The density of states near the Fermi level of WMoP2Br2 (P-6m2) as a function of pressure: search for the target value

At which pressure does the density of states near the Fermi level of WMoP2Br2 (P-6m2) come to 0.854 states/eV per atom, within 0.008 states/eV per atom? This is answered by PBE+D3(BJ) calculations carried out in VASP 6.6.1. Results can be obtained at 0, 1, 2 and 4 GPa and at no intermediate or additional settings.

Starting at 2 GPa, the result is 0.869 states/eV per atom.

Too high. A second run at 4 GPa is needed to establish the direction and gives 0.830 states/eV per atom.

The search ends without a match. The results for 2 GPa and 4 GPa, which are adjacent settings, bracket 0.854 states/eV per atom, yet both fall outside the tolerance. 2 GPa comes closest, at 0.869 states/eV per atom. Linear interpolation places the target at roughly 2.8 GPa.